Among 10 crystals of space group P2_1/c, one with a formation energy of -0.469 eV/atom (tolerance 0.100 eV/atom) is wanted. Candidates are calculated singly with PBE in Quantum ESPRESSO.

The volume per atom of each candidate is known from earlier calculations:

```
candidate  volume per atom (Å³)
HfTiO4                     11.7
ZrHfO4                     13.0
TiSnO4                     10.6
SrBeS4                     23.3
TiWO4                      11.1
Y2ZrZnO6                   12.6
HfO2                       11.8
PdBi                       21.9
Ni2SiGe                    13.0
ZnAg2O2                    15.0
```

In earlier results for crystals of space group P2_1/c, the formation energy is mostly higher where the volume per atom is larger. The search relies on this within these crystals.

For HfTiO4, the first candidate, the calculated formation energy is -3.224 eV/atom. Since the value is too low, we choose PdBi, whose volume per atom is larger at 21.9 Å³. The result is -0.294 eV/atom. That is too high, so a crystal with a smaller volume per atom comes next: ZnAg2O2, with a volume per atom of 15.0 Å³. It gives -0.500 eV/atom. This crystal matches the target of -0.469 eV/atom, and the search ends after three runs.